The task is to find out at which biaxial strain in the (110) plane the strain normal to the plane of Zn3Ni2Cu (P4/mmm) equals -1.14 %, within 0.20 %, using calculations with PBEsol in VASP 6.6.1. Only the settings -2, -1, +1 and +2 % can be used for the runs, so we have to pick from this list.

The calculation at -2 % comes first and gives 1.92 %. So far the value is too high. Here some physics helps: a crystal that is stretched in a plane usually gets thinner across it. Following that, we try +1 % and get -1.06 %. This result is within the tolerance, and we are done after two runs.